Target: a mean nearest-neighbour distance of 1.9564 Å for GaInN2 (P3m1), within 0.0010 Å. The thickness of a film with (11-20) faces is varied. Runs use MACE-MPA-0 in MACE. Runs are available only at 5, 6.7, 8.4 and 10.1 Å.

Run 1 at 6.7 Å gives 1.9623 Å. The result is too high. One point does not give a direction. So the next run is at 8.4 Å, giving 1.9768 Å. That step went the wrong way. The next run is at 5 Å instead. It gives 1.9563 Å. This is within the tolerance. The search ends.

The table below gives every run described above, in order.

| thickness (Å) | mean nearest-neighbour distance (Å) |
|---|---|
| 6.7 | 1.9623 |
| 8.4 | 1.9768 |
| 5 | 1.9563 |